To find, among 13 crystals that contain nitrogen, the one with a density of 10.66 g/cm³, within 0.40 g/cm³, I calculated the candidates one by one using AM05 in VASP 6.6.1. Below is a table of the candidates with their mean atomic mass, known in advance.

```json
[
  {"candidate": "TaNb2CN2", "structure": "Amm2", "mean atomic mass (u)": 67.8},
  {"candidate": "Sn3N4", "structure": "P31c", "mean atomic mass (u)": 58.9},
  {"candidate": "TiNbCN", "structure": "R3m", "mean atomic mass (u)": 41.7},
  {"candidate": "TaRuCN", "structure": "R3m", "mean atomic mass (u)": 77.0},
  {"candidate": "Y2In3N5", "structure": "R-3m", "mean atomic mass (u)": 59.2},
  {"candidate": "ZrWN2", "structure": "Imm2", "mean atomic mass (u)": 75.8},
  {"candidate": "Y2Al3N5", "structure": "R-3m", "mean atomic mass (u)": 32.9},
  {"candidate": "Y2AlGa3N6", "structure": "Cm", "mean atomic mass (u)": 41.5},
  {"candidate": "Al2PN", "structure": "P3m1", "mean atomic mass (u)": 24.7},
  {"candidate": "TaNbN2", "structure": "Imm2", "mean atomic mass (u)": 75.5},
  {"candidate": "ZrHfN2", "structure": "P3m1", "mean atomic mass (u)": 74.4},
  {"candidate": "ScAlN2", "structure": "P-4m2", "mean atomic mass (u)": 25.0},
  {"candidate": "Ta2WCN2", "structure": "Pm", "mean atomic mass (u)": 97.6}
]
```

In earlier results for crystals that contain nitrogen, the ones with a higher mean atomic mass mostly have a higher density too, so I picked candidates with that in mind.

The search began with Y2Al3N5, at 5.12 g/cm³. That is too low, so next I took a crystal with a higher mean atomic mass: TaNb2CN2, whose mean atomic mass is 67.8 u. It gave 10.33 g/cm³. That makes this crystal the one being looked for, and the search stops here.